Finding the pressure that gives H5C9SClO (P-1) a target band gap

This page tracks a search for the pressure that brings the band gap of H5C9SClO (P-1) to 1.33 eV within 0.01 eV, with each run done in the unnamed code at the r2SCAN+D3(BJ) level. The settings open to us are 0, 1.5, 3 and 4.5 GPa, and no runs are possible in between.

Starting from 0 GPa, the result is 1.42 eV. The first run used the setting at the very end of the range, and its result came out too high. That leaves only the settings on one side of it, so the next run used 3 GPa, which gave 1.27 eV. Drawing a straight line through the last two results puts the target near 1.8 GPa, so we run at 1.5 GPa, the closest setting available, and get 1.33 eV. This meets the tolerance, and the search is finished.